Matching a chosen mean nearest-neighbour distance among crystals of four elements: a worked exercise

Our target is a mean nearest-neighbour distance of 1.930 Å, with a tolerance of 0.030 Å. The candidates are 10 crystals of four elements. We compute their mean nearest-neighbour distances one by one with PBE in VASP.

The table below gives the known mean atomic mass of every candidate.

| candidate | structure | mean atomic mass (u) |
|---|---|---|
| Cd2HgSe2S | Imm2 | 102.6 |
| Ta2CuAgS4 | P3m1 | 82.7 |
| YAlPdO4 | I4mm | 40.9 |
| HfTi2VO8 | P2 | 37.8 |
| LiY3Zn2Pd2 | R-3m | 77.2 |
| AlCoNiCu | F-43m | 52.0 |
| Al3InAs2N2 | Pm | 46.7 |
| TiNbVO6 | Cm | 32.0 |
| LaScB2O6 | R-3 | 30.1 |
| Y4MgScRu2 | R-3m | 78.4 |

We can use a trend found in earlier results for crystals of four elements. In these crystals, the mean nearest-neighbour distance is mostly larger where the mean atomic mass is higher. That guides our choice.

The search begins with LiY3Zn2Pd2, which gives 2.779 Å.

That value is too high. A lower mean atomic mass should help, so we try LaScB2O6 (30.1 u). The result is 1.570 Å.

From the last two points, a straight line predicts a mean atomic mass of roughly 44.1 u. The nearest remaining crystal is Al3InAs2N2, with 46.7 u. It yields 2.070 Å.

A linear estimate from the last two results suggests a mean atomic mass of about 42.1 u. Among those left, YAlPdO4 is nearest, at 40.9 u. Its result is 2.013 Å.

We draw a straight line through the last two results. It reaches the target near a mean atomic mass of 32.5 u. The closest candidate left is TiNbVO6 (32.0 u), which gives 1.948 Å.

This is within the tolerance. So this crystal is the one we were looking for.